Out of 10 crystals that contain scandium, I looked for one with a band gap of 1.574 eV, within 0.100 eV. Each candidate was calculated in turn using r2SCAN0 in VASP. The mean atomic mass of each candidate is already known and is listed in the table below.

| candidate | structure | mean atomic mass (u) |
|---|---|---|
| ScN | zinc blende | 29.48 |
| KScS2 | R-3m | 37.04 |
| ScRhTe | half-Heusler | 91.82 |
| ScAlN2 | P-4m2 | 24.99 |
| Sc3AlN4 | P-43m | 27.23 |
| NaScS2 | R-3m | 33.02 |
| ScAl3N4 | P-43m | 22.74 |
| ScRhS | half-Heusler | 59.98 |
| ScInS2 | R-3m | 55.97 |
| ScRhSe | half-Heusler | 75.61 |

For crystals that contain scandium, earlier results suggest that a higher mean atomic mass usually goes with a smaller band gap. This trend helped to decide which candidate to try next.

For the first candidate, Sc3AlN4, the band gap is 4.757 eV. The value is above the target, so the next candidate has a higher mean atomic mass. This is ScRhSe (75.61 u), which gives 0.922 eV. A linear estimate based on the last two results suggests a mean atomic mass of about 67.38 u. Of the remaining crystals, ScRhS (59.98 u) lies nearest to this, and its result is 1.214 eV. The last two results give a linear estimate of about 40.71 u for the mean atomic mass. Among those left, KScS2 comes nearest at 37.04 u, and its result is 3.787 eV. Based on a straight line through the last two results, the mean atomic mass needed is about 56.77 u. The closest remaining candidate is ScInS2 (55.97 u), giving 1.588 eV. This lies close enough to the target of 1.574 eV, so the search ended with this crystal after five runs.